# Screening crystals of four elements by minimum direct gap

I wanted to find, among 10 crystals of four elements, one with a minimum direct gap of 3.4 eV give or take 0.1 eV. Each candidate was calculated in turn with PBEsol+D3 in SIESTA 5.4.2. I took the crystal structures from an earlier relaxation with PBE and did not relax them again.

Here are the candidates with their known mean atomic mass:

```
candidate           mean atomic mass (u)
Si3GeSn2N8 (C2)                       36
MgAl4CdO8 (F-43m)                     27
Lu3CuTe2S3 (P-62m)                   104
Al2GaPN2 (P2_1)                       30
MgGa4CdO8 (F-43m)                     39
AlGa2AsP2 (P3m1)                      51
MgZn3Cd2O6 (C222)                     45
CuBiSCl2 (Cmcm)                       75
MgIn4CdO8 (F-43m)                     52
Au2BiSbS4 (Cc)                       107
```

For crystals of four elements, earlier results show that those with a higher mean atomic mass mostly have a smaller minimum direct gap, so I used that to guide the choice.

The first candidate is Si3GeSn2N8, and its minimum direct gap comes out as 1.8 eV.

The value is too low, so MgAl4CdO8 is tried next for its lower mean atomic mass of 27 u. It gives 3.4 eV.

So this crystal is the answer, after two runs.